For WSiGe (Cmcm), the strain along [100] under uniaxial stress was sought at which the transverse strain equalled 0.12 % to within 0.02 %. The transverse strain was calculated with PET-OMAD-S using UPET 0.3.1. The calculations were restricted to -1.6, -0.8, +0.8 and +1.6 %, and no other settings were available.

A first calculation was carried out at +1.6 % and gave -0.21 %. The current value was too low, and because a crystal that is stretched in one direction usually shrinks across it, the search turned to the side this implied. At -0.8 % the result was 0.12 %. This met the target of 0.12 % within the tolerance, and no further runs were made.